Among 10 crystals that contain aluminium, which one has a Debye temperature close to 517.23 K? We accept anything within 10.00 K. Each run is a MACE-MPA-0 calculation in MACE.

The table below lists the mean nearest-neighbour distance for each candidate. These values come from earlier calculations.

| candidate | structure | mean nearest-neighbour distance (Å) |
|---|---|---|
| Al2NiAg | R3m | 2.59 |
| AlGa3Sb2P2 | Amm2 | 2.47 |
| ScAl2BiO6 | P-3m1 | 1.95 |
| Ba3Al3SiGe2 | R32 | 2.86 |
| Al5CoNi | Cm | 2.49 |
| LaNbAlPbO6 | F-43m | 2.10 |
| ZnAl5O8 | F-43m | 1.89 |
| Ba2NbAlO6 | P4/mmm | 2.16 |
| AlGa3InAs4N | Cm | 2.31 |
| ScAlInN3 | Cc | 1.98 |

For crystals that contain aluminium, a larger mean nearest-neighbour distance mostly goes with a lower Debye temperature. That is what earlier results show. So it guides which candidate we pick.

The first candidate is LaNbAlPbO6. Its Debye temperature comes out at 404.92 K. That is too low. So we want a crystal whose mean nearest-neighbour distance is smaller. We take ScAl2BiO6, with a mean nearest-neighbour distance of 1.95 Å. It gives 514.58 K. That result falls inside the tolerance. The search ends here with this crystal, after two runs.